## Crystals that contain titanium: selection by density

The question addressed was which of 12 crystals that contain titanium would have a density of 5.6 g/cm³ with a tolerance of 0.2 g/cm³. Calculations with PBE in VASP were performed on one candidate at a time.

The candidates are listed below together with their mean atomic mass, which was known in advance.

| candidate | structure | mean atomic mass (u) |
|---|---|---|
| TiH5 | Pmmm | 8.8 |
| TiSn2Te4 | P6mm | 113.7 |
| TiTl2Te3 | P-3m1 | 139.9 |
| Na4TiO3 | P6/mmm | 23.5 |
| TiOs4Sb | F-43m | 155.1 |
| Ti2C | Pnnm | 35.9 |
| Mg4TiN | F-43m | 26.5 |
| TiMoTe3 | Cmmm | 105.3 |
| TiNi3C | P4mm | 47.2 |
| BaTiO3 | Amm2 | 46.6 |
| Ti2PTe2 | P-3m1 | 76.4 |
| TiTl2Te3 | P6_3/mcm | 139.9 |

Earlier results for crystals that contain titanium showed that those with a higher mean atomic mass mostly had a higher density, and this guided the choice of candidates. The search began with TiTl2Te3 (P-3m1), which gave a density of 7.3 g/cm³. As the value exceeded the target, the next candidate was TiSn2Te4, whose mean atomic mass was lower at 113.7 u. The result was 6.3 g/cm³. A linear estimate based on the last two results gave a mean atomic mass of about 95.4 u. The candidate TiMoTe3, with 105.3 u, was closest and resulted in 6.4 g/cm³. For TiMoTe3, the result moved in the wrong direction, so the mean atomic mass alone did not determine the outcome. Being too high, the result led to the choice of Ti2PTe2, a crystal with a lower mean atomic mass of 76.4 u, which yielded 5.5 g/cm³. The value agreed with the target of 5.6 g/cm³, so this crystal was taken as the one sought.